## The strain along the line at right angles to a shortest lattice vector under uniaxial stress at which MoO3 (single layer) attains a given electron affinity

The question is at which strain along the line at right angles to a shortest lattice vector under uniaxial stress the electron affinity of MoO3 (single layer) reaches 6.72 eV, within 0.01 eV. Calculations with PBE in SIESTA answer it. Runs could be performed at -1, -0.5, 0, +0.5 and +1 % and at no other settings.

At -1 %, the first run yields 6.77 eV. The first run, at the extreme end of the available settings, gives a value above the target, so only the settings on one side remain. The next is 0 %, which gives 6.66 eV. By a linear estimate from the last two runs, the target lies at about -0.55 %. The nearest setting, -0.5 %, yields 6.72 eV. This is close enough to the target, and three runs suffice.